Here we search for the share of Si replaced by Ge that brings the Poisson's ratio of ZrPtSi2 (Pmma) to 0.3297 within 0.0010, using MACE-MPA-0 in MACE 0.3.16. Our choice is restricted to 25, 50, 75 and 100 %, because these are the only settings at which a run can be done.

Our first calculation is at 25 %. It gives 0.3005.

With the first run at one end of the range giving too low a value, the search can only continue toward the other end. The next step is 50 %, which yields 0.3117.

Drawing a straight line through the last two points, we expect the target at about 90 %. At 100 %, the nearest setting we can use, the result is 0.3291.

Since this lies within the tolerance, we stop here.